Problem: at which biaxial strain in the (001) plane does the volume per atom of TaNb2N3 (Cm) reach 10.4 Å³, within 0.1 Å³? Calculations with PET-OMAD-S in UPET 0.3.1 answer this. Only the following settings are available: -1.5, 0, +1.5 and +3 %.

Starting at 0 %, the result is 10.7 Å³.

Known from physics: stretching a crystal usually gives it more volume. With the current value too high, the search moves to -1.5 % and obtains 10.4 Å³. The search therefore ends here, after two runs, with a result close enough to 10.4 Å³.